In this part we want to find the thickness of a film with (001) faces at which the minimum direct gap of SrF2 (Pnma) reaches 6.28 eV, within 0.02 eV. To answer this we ran calculations with PBEsol in VASP 6.6.1. The calculations could be done at 3.7, 7.4, 11.1 and 14.8 Å only.

The first run, at 3.7 Å, gives 7.06 eV.

The value from the first run, at the extreme setting, was too high. With only one direction left to go, we moved on to 11.1 Å. This run gave 6.29 eV. We stopped here, since this result is within the tolerance. In total the search took two runs.